We ask which of 10 crystals that contain sodium has a band gap of 2.659 eV, within 0.100 eV, and calculate the band gap one candidate at a time with r2SCAN in VASP. Earlier calculations give the mean nearest-neighbour distance of each candidate, as the table lists.

<table>
<tr><th>candidate</th><th>mean nearest-neighbour distance (Å)</th></tr>
<tr><td>Na5Mg (P-62m)</td><td>3.5357</td></tr>
<tr><td>Na2Te (antifluorite)</td><td>3.1461</td></tr>
<tr><td>NaZnAs (half-Heusler)</td><td>2.7078</td></tr>
<tr><td>NaZn2Ge2 (I4/mmm)</td><td>2.6398</td></tr>
<tr><td>NaAsIN (R3m)</td><td>2.5319</td></tr>
<tr><td>NaSrInHg (P4/mmm)</td><td>3.3317</td></tr>
<tr><td>Na2PC2N (Pmm2)</td><td>1.7951</td></tr>
<tr><td>KNa2BN2 (I4/mmm)</td><td>1.9776</td></tr>
<tr><td>KNaNiF6 (F-43m)</td><td>1.9972</td></tr>
<tr><td>BaNa2BrN (P4/mmm)</td><td>2.6755</td></tr>
</table>

Earlier results for crystals that contain sodium show that those with a larger mean nearest-neighbour distance mostly have a smaller band gap. This guides the choice of candidates. The first candidate is BaNa2BrN, and its band gap comes out as 0.000 eV. Too low. The next candidate, Na2PC2N, has a smaller mean nearest-neighbour distance (1.7951 Å) and yields 2.593 eV. This crystal meets 2.659 eV, and the search concludes.